We seek, among 8 crystals of space group I-4m2 that contain chlorine, a crystal whose band gap is 0.32 eV to within 0.06 eV. Each candidate is calculated in turn using PBEsol in Quantum ESPRESSO.

The formation energy of each candidate is known from earlier calculations and is listed below.

```
candidate  formation energy (eV/atom)
Mg4SbNCl2                       −0.87
HfBN2Cl                         −1.27
ZrAsN2Cl                        −0.38
Mg4AsNCl2                       −1.01
Au4NCl                           0.58
Cu2AgCl3                        −0.41
Mg4PNCl2                        −1.04
ZrVN2Cl                         −0.97
```

The choice is guided by a trend seen in earlier results for crystals of space group I-4m2 that contain chlorine: a higher formation energy mostly comes with a smaller band gap.

For Mg4AsNCl2, the first candidate, the calculation gives 1.18 eV. This result is too high. A crystal with a higher formation energy is tried next. That is Cu2AgCl3, with a formation energy of −0.41 eV/atom. It gives 0.29 eV. This crystal is the one sought, and the search ends.